For Hf4CN2 (Cmme), we are looking for the biaxial strain in the (001) plane that gives a density of 12.875 g/cm³ within 0.020 g/cm³. Each run is a SevenNet-0 calculation in SevenNet. For now, the set of settings we can run is limited to -1.6, -0.8, 0, +0.8 and +1.6 %.

First up is the run at +1.6 %, which gives 12.765 g/cm³. So far the result is too low. Since stretching a crystal usually lowers its density, we moved to 0 % next, and that gave 12.975 g/cm³. Following a straight line through the last two runs, the target should be near +0.76 %. At +0.8 %, the nearest setting available, we get 12.870 g/cm³. This is close enough to the target of 12.875 g/cm³, and we stop after three runs.